## Finding the right mean nearest-neighbour distance among crystals of space group C2/m

We looked among 10 crystals of space group C2/m for one whose mean nearest-neighbour distance came to 2.1867 Å, within 0.0050 Å, calculating one candidate after another with PET-OMAD-S in UPET 0.3.1. The mean atomic mass was already known for every candidate, as the table below lists.

| candidate | mean atomic mass (u) |
|---|---|
| Na2CO3 | 17.66 |
| Hf8C3N3 | 107.57 |
| Pb8TeSe7 | 146.12 |
| YSc2AlN4 | 32.73 |
| TaNb4C5 | 61.26 |
| Ta2NbW2C5 | 88.25 |
| Nb2CN | 52.96 |
| Sc2Ga2InN5 | 41.42 |
| Ba2LaTaO6 | 69.05 |
| Na3In2CoO6 | 37.79 |

This rule held for crystals of space group C2/m in earlier results: those with a higher mean atomic mass mostly had a larger mean nearest-neighbour distance. It shaped the order of the search.

The calculation for Na3In2CoO6, the first candidate, gave 2.0976 Å. The result fell short, so a crystal with a higher mean atomic mass came next. Nb2CN, at 52.96 u, gave 2.1862 Å. That was close enough to 2.1867 Å, so this crystal was the one the search had been looking for. It took two runs.